The uniaxial stress of Sr3HfTiO7 (I4mm) should come to -6.697 GPa, within 0.600 GPa. The strain along [100] under uniaxial stress that achieves this is sought with PET-OMAD-S in UPET 0.3.1. At -2.4, -1.2, +1.2 and +2.4 % a run is possible, and at no other setting.

Run one: +1.2 %, giving 2.959 GPa.

Because more stretching needs more tensile stress, a value that is too high calls for a move toward -2.4 %. There the result is -6.313 GPa. This lies within the tolerance. Done in two runs.